Finding the right effective hole mass among crystals that contain sulfur

The task is to find, among 11 crystals that contain sulfur, one with an effective hole mass of 0.296 mₑ, give or take 0.030 mₑ. Candidates are calculated one by one with LDA in VASP 6.6.1.

For each candidate, the minimum direct gap has already been calculated. Those values are as follows.

```
candidate    structure  minimum direct gap (eV)
Li2Bi2Se3S        Imm2                    0.618
MgZn3Se3S           Pm                    1.548
Ga4TeSe2S          R3m                    0.559
WSeS            P6_3mc                    1.772
Li2SnBiAsS6         P3                    1.283
In4Se3S           P3m1                    0.298
Mg6ZnS7          I-4m2                    2.989
Mg5CdTe3S3        P3m1                    0.717
Mg7Te5SeS           Cm                    2.027
Sc2CdS4         spinel                    0.657
WS3            P-42_1m                    0.972
```

Among crystals that contain sulfur, a larger minimum direct gap has usually gone hand in hand with a larger effective hole mass. That pattern steers the search.

For Mg6ZnS7, the first crystal calculated, the effective hole mass is 0.904 mₑ.

To bring the value down, the next choice has a smaller minimum direct gap: MgZn3Se3S, at 1.548 eV, giving 0.302 mₑ.

This is the crystal being sought, so the search ends here.